The density of Co2Ni2CuPd (P3m1) is to be brought to 9.290 g/cm³, within 0.010 g/cm³. The required strain along [0001] under uniaxial stress is found by runs with MACE-MPA-0, done in MACE. The runs are limited to -2, -1, 0, +1 and +2 %.

At 0 %, a first value of 9.312 g/cm³ is obtained. +1 % is chosen next. The reason is that the current value is too high and stretching a crystal usually lowers its density. The run at +1 % gives 9.258 g/cm³. Between 0 % and +1 %, no further settings are available. The target of 9.290 g/cm³ falls between their results, but neither is within the tolerance. The closer value, 9.312 g/cm³, is given by 0 %. By a straight line between the two results, the target would be reached at about +0.4 %.